The target is an elastic constant C44 of 81 GPa, within 3 GPa, among 10 crystals of space group R-3m. The elastic constant C44 is obtained for one candidate at a time from r2SCAN+rVV10 calculations in VASP.

The table below gives, for each candidate, the volume per atom from earlier calculations.

<table>
<tr><th>candidate</th><th>volume per atom (Å³)</th></tr>
<tr><td>ZrGeN2</td><td>12.9</td></tr>
<tr><td>Bi2Te2Se</td><td>33.1</td></tr>
<tr><td>InAuO2</td><td>14.7</td></tr>
<tr><td>ScGaN2</td><td>10.4</td></tr>
<tr><td>HfGeN2</td><td>12.6</td></tr>
<tr><td>InAgO2</td><td>14.6</td></tr>
<tr><td>SnPbBr4</td><td>34.3</td></tr>
<tr><td>GeSnN2</td><td>12.8</td></tr>
<tr><td>As2Te2Se</td><td>26.7</td></tr>
<tr><td>CoCl2</td><td>20.4</td></tr>
</table>

For crystals of space group R-3m, earlier results indicate that the elastic constant C44 is mostly lower where the volume per atom is larger. The choice of the next candidate follows this.

A first calculation for SnPbBr4 yields 7 GPa. Since the value is too low, a candidate with a smaller volume per atom follows, namely InAuO2 with 14.7 Å³. The calculation gives 14 GPa. This is too low, so a crystal with a smaller volume per atom is taken next: ScGaN2, whose volume per atom is 10.4 Å³. It gives 96 GPa. A straight line through the last two results puts the target at a volume per atom of about 11.2 Å³. Of the remaining candidates, HfGeN2 comes nearest (12.6 Å³), and it gives 79 GPa. This crystal is the one looked for, and no further candidates need to be examined.